The task was to find a crystal with a band gap of 5.802 eV, within 0.100 eV, among 10 crystals that contain silicon. Calculations used mBJ in VASP, one crystal after another. The crystal structures had been relaxed with PBEsol before these calculations. Each candidate came with a known mean atomic mass, shown below.

| candidate | structure | mean atomic mass (u) |
|---|---|---|
| SnSiO4 | I-4m2 | 35.1 |
| HfSiO4 | P2_1/c | 45.1 |
| SiGeSnN4 | Cm | 39.4 |
| ZrSiO4 | P2_1/c | 30.6 |
| SiO2 | C222_1 | 20.0 |
| Ge2SiN4 | P2_1/m | 32.8 |
| Si7Pb | Cm | 50.5 |
| NbInSiGeO8 | I-4m2 | 36.4 |
| ScInSi2O7 | C2/c | 29.8 |
| SnSiO4 | P2_1 | 35.1 |

For crystals that contain silicon, earlier data linked mean atomic mass and band gap. A higher mean atomic mass mostly came with a smaller band gap. That guided which candidate we tried.

ZrSiO4 was calculated first. The band gap was 3.744 eV.

The value fell short, so we moved to a lower mean atomic mass. SiO2, at 20.0 u, gave 8.785 eV.

The linear estimate gave a mean atomic mass of about 26.3 u. ScInSi2O7, at 29.8 u, was the nearest candidate left. Its result was 5.798 eV.

This crystal met the target of 5.802 eV. The search ended.